We look among 9 crystals that contain phosphorus for one with a formation energy of -0.65 eV/atom, to within 0.02 eV/atom. Each candidate is calculated separately with PBE in Quantum ESPRESSO.

For each candidate the mean atomic mass is known in advance. The values are as follows.

```
candidate      structure  mean atomic mass (u)
In4SbP3             Amm2                 84.25
GaP                 R-3m                 50.35
NaInPCl            P-6m2                 51.06
Ga3In3SbAs2P3         Pm                 76.51
Ga2In4AsP5            Pm                 69.04
Ga4Sb2AsP             Cm                 78.54
Ga6SbPTe4           C2/m                 90.12
Al5P4N              Imm2                 27.28
CdCo2Sb2P6O24        R-3                 29.82
```

We rely on a trend seen earlier for crystals that contain phosphorus: where the mean atomic mass is higher, the formation energy is mostly higher as well. This helps decide which candidate comes next. Starting with Ga4Sb2AsP, we obtain -0.24 eV/atom. Since the value is too high, the next choice is Ga2In4AsP5, whose mean atomic mass of 69.04 u is lower. It yields -0.28 eV/atom. That is above the target, so the next candidate should have a lower mean atomic mass: NaInPCl, whose mean atomic mass is 51.06 u. It gives -0.35 eV/atom. Too high. We move to a crystal with a lower mean atomic mass, namely Al5P4N (27.28 u), which gives -0.66 eV/atom. That result is within the tolerance, so this crystal is the one sought.